Finding the share of P replaced by As that gives Cs4Sb3P3 (Cm) a chosen volume per atom

For Cs4Sb3P3 (Cm), the question is which share of P replaced by As brings the volume per atom to 45.7 Å³ within 0.1 Å³. Calculations with PBE in VASP 6.6.1 were used to find out. The calculations were limited to the settings 0, 33.3, 66.7 and 100 %. Any answer therefore refers to one of these values rather than to a point in between.

The first run, at 33.3 %, gives 46.2 Å³. As the value is too high and the right direction is not yet known, the next run was at 100 %. It gives 47.4 Å³. A straight line through the last two runs reaches the target at about 6 %. The nearest available setting is 0 %, which gives 45.7 Å³. The result is within the tolerance of the target, so the search finished after three runs.